# Matching a target formation energy within crystals of space group Cc

We search among 14 crystals of space group Cc for a crystal with a formation energy of -1.973 eV/atom, within 0.070 eV/atom. We calculate the formation energy for one candidate at a time with r2SCAN in VASP 6.6.1. Earlier calculations give the following values of mean nearest-neighbour distance for the candidates.

| candidate | mean nearest-neighbour distance (Å) |
|---|---|
| AgHgPS3 | 2.24 |
| AlGa2As3 | 2.45 |
| NbVO5 | 1.78 |
| Cu2SnS3 | 2.31 |
| WSnO5 | 1.87 |
| Cu2GeS3 | 2.25 |
| Sb2TeSeS | 2.59 |
| InCuSeS | 2.38 |
| Cu2SiS3 | 2.17 |
| Pd3PtSi3Ge | 2.44 |
| GaAl3N4 | 1.89 |
| GaIn3N4 | 2.05 |
| Al2GaSb3 | 2.66 |
| ZrSiN2O | 1.73 |

In earlier results for crystals of space group Cc, crystals with a larger mean nearest-neighbour distance mostly show a higher formation energy. The search relies on this trend.

The search begins with AgHgPS3, which yields -0.207 eV/atom. A smaller mean nearest-neighbour distance should lower the result, so we calculate ZrSiN2O, with 1.73 Å, and find -2.041 eV/atom. The crystal thus meets the target of -1.973 eV/atom, and no further candidate is needed.